At what strain along [100] under uniaxial stress does the transverse strain of Ta3S4 (C2/m) reach 0.293 %, within 0.060 %? This is determined by calculations with PET-OMat-S in UPET. Only the settings -2, -1, +1 and +2 % are available for runs.

The initial run at +1 % gives a value of -0.273 %.

It is known that a crystal that is stretched in one direction usually shrinks across it. With the current value too low, this points to -2 % as the next setting, which gives 0.569 %.

From a straight line through the last two points, about -1.0 % is expected to meet the target. The nearest setting is -1 %, and it gives 0.282 %.

This result, 0.282 % at -1 %, meets the target of 0.293 %. The search ends after three runs.